Adjusting biaxial strain in its plane to reach a target band gap in Re2WSe3S3 (single layer)

For Re2WSe3S3 (single layer), the biaxial strain in its plane is sought at which the band gap equals 0.189 eV to within 0.009 eV. The band gap is calculated with PBE using CP2K 2026.2. The accessible settings are limited to -2, -1, 0, +1 and +2 %, and the answer is therefore confined to these values.

The series began at +2 %, with a result of 0.371 eV. Because the first run was made at the extreme setting and its result was too high, the search can proceed in one direction only. The run at 0 % followed and gave 0.276 eV. According to a linear estimate based on the last two runs, the target lies at about -1.8 %. The nearest possible setting is -2 %, and it gave 0.187 eV. The target is thus met within the tolerance, and the search concludes.